Using pressure to adjust the lattice parameter a of AlGaPN (P3m1)

Calculations with PBE+D3 in CP2K are used to answer one question: at which pressure does AlGaPN (P3m1) reach a lattice parameter a of 3.47 Å, within 0.01 Å? Not every setting can be computed. The runs are limited to 0, 1.5, 3 and 6 GPa.

A first calculation at 0 GPa gives 3.54 Å. Here the result is too high. Since pressure usually shortens the lattice parameters, we can tell where to look rather than guess. The next run uses 3 GPa, and it yields 3.50 Å. Drawing a straight line through the last two results, we expect the target near 5.2 GPa. We run at 6 GPa, the closest setting available, and obtain 3.47 Å. At 6 GPa we obtain 3.47 Å, and the target is met. In total the search took three runs.